# Matching a required density within a set of crystals of space group P4mm

The task: among 11 crystals of space group P4mm, find one with a density of 7.469 g/cm³, give or take 0.200 g/cm³. Each candidate is calculated separately with PET-OMat-S, using UPET 0.3.1. We already know the mean atomic mass of every candidate, as listed below.

\begin{tabular}{lr}
\hline
candidate & mean atomic mass (u) \\
\hline
BaSrTi2O6 & 42 \\
CrFe2Ni & 56 \\
YAlInN3 & 45 \\
FeCoSiGe & 54 \\
Fe7CoNi5Pd & 61 \\
Au5Pd3 & 163 \\
Sr2VGaN4 & 44 \\
Al3NiCuRu & 51 \\
TiAlCoNi & 48 \\
AlNiCuW & 83 \\
TaNbCo3Ru3 & 94 \\
\hline
\end{tabular}

For crystals of space group P4mm, earlier results show the mean atomic mass and the density mostly rising together, so a higher mean atomic mass suggests a higher density. That guides our choice.

1. We start with Al3NiCuRu, which gives 6.482 g/cm³.
2. This is too low, so a crystal with a higher mean atomic mass is chosen next: Fe7CoNi5Pd, with a mean atomic mass of 61 u. It gives 8.832 g/cm³.
3. Since the result exceeds the target, the next candidate has a lower mean atomic mass. This is FeCoSiGe (54 u), which gives 7.752 g/cm³.

At this point the exercise has a clear outcome. Following the rule, the wanted crystal should have a mean atomic mass from 51 u to 54 u, but no untried candidate lies in that interval. Of the crystals we did compute, FeCoSiGe came nearest, with 7.752 g/cm³. In all, the search took three runs.